# A target formation energy among crystals of space group P2/m that contain germanium

For 12 crystals of space group P2/m that contain germanium, the question is which one has a formation energy of -0.508 eV/atom, give or take 0.020 eV/atom. The formation energy of each candidate is calculated in turn with PBE in GPAW.

The table below lists the volume per atom of each candidate, taken from earlier calculations.

| candidate | volume per atom (Å³) |
|---|---|
| BaLuAl4Ge4 | 22.899 |
| Ti2SiGe | 15.428 |
| Hf4Si3Ge | 18.144 |
| Si3Ge | 21.269 |
| CaLuAl4Ge4 | 21.192 |
| Si2GeSnO8 | 9.554 |
| Ti8Si7Ge | 14.814 |
| GeBiSbTe4 | 31.174 |
| BaZrAl4Si2Ge2 | 21.639 |
| HfPd2PtGe2 | 16.630 |
| Ti4Si3Ge | 15.095 |
| Si5Ge | 21.015 |

The choice of candidates follows a pattern seen in earlier results for crystals of space group P2/m that contain germanium: a larger volume per atom mostly comes with a higher formation energy.

For BaZrAl4Si2Ge2, the first candidate, the result is -0.193 eV/atom. That is too high, so a crystal with a smaller volume per atom comes next: Hf4Si3Ge, with 18.144 Å³. It gives -0.454 eV/atom. By a linear estimate from the last two results, the target corresponds to a volume per atom of about 17.421 Å³. Among those left, HfPd2PtGe2 is nearest with 16.630 Å³. It gives -0.483 eV/atom. Drawing a straight line through the last two points, the target lies near a volume per atom of 15.325 Å³. The closest candidate left is Ti2SiGe, at 15.428 Å³, with a result of -0.486 eV/atom. Too high. The search turns to Ti4Si3Ge, whose volume per atom of 15.095 Å³ is smaller, and finds -0.505 eV/atom. This crystal is the one that was looked for, found after five runs.